### Finding the thickness of a hydrogen-capped film with (10-10) faces that gives SiGe (wurtzite) the wanted ionisation energy

The question here is what thickness of a hydrogen-capped film with (10-10) faces brings the ionisation energy of SiGe (wurtzite) to 4.337 eV, to within 0.010 eV. Calculations with PBE in VASP 6.6.1 answer it. All structures come from an earlier relaxation with PBEsol. Calculations were possible at 6.8, 10.2, 13.6 and 16.9 Å, and at no other settings.

First run at 16.9 Å: 4.298 eV.

First run: an extreme setting, and the value is too low. There is nothing further out in that direction, so the search moves the other way. 10.2 Å gives 4.417 eV.

The target lies between the results at 10.2 Å and 16.9 Å, so next is 13.6 Å, between them. It gives 4.342 eV.

That meets the target of 4.337 eV within the tolerance. The search is finished.